This section determines, by calculation with PET-MAD-S 1.6 in UPET, the pressure that gives Ba2ZrSnO6 (Fm-3m) a lattice parameter a of 8.338 Å to within 0.004 Å. At settings other than 0, 1.5, 3 and 4.5 GPa, no runs could be done.

The search begins at 4.5 GPa, where the result is 8.259 Å. It is known that pressure usually shortens the lattice parameters. With the current value too low, the search therefore moves to 3 GPa, where the result is 8.283 Å. By a linear estimate based on the last two runs, the target lies at about -0.4 GPa. The next run is therefore at 0 GPa, with the result 8.335 Å. This result is close enough to the target of 8.338 Å, so the search stops here, after three runs in total.

For reference, the complete sequence of runs is given below.

```
pressure (GPa)  a (Å)
4.5             8.259
3               8.283
0               8.335
```